This search sought the strain along [11-20] under uniaxial stress giving WMoSe2S2 (P3m1) a transverse strain of −0.17 %, within 0.03 %. All runs used PBE+D3(BJ) with VASP. Runs were possible only at -2, -1, +1 and +2 %.

The search started at +2 %, which gave −0.36 %.

The value so far was too low. Since a crystal that is stretched in one direction usually shrinks across it, the next run used −1 %, which gave 0.17 %.

A straight line through the two latest runs gave about +0.9 % for the target, so the next run was at +1 %, the closest available. It gave −0.18 %.

This was close enough to −0.17 % to end the search. In total it took three runs.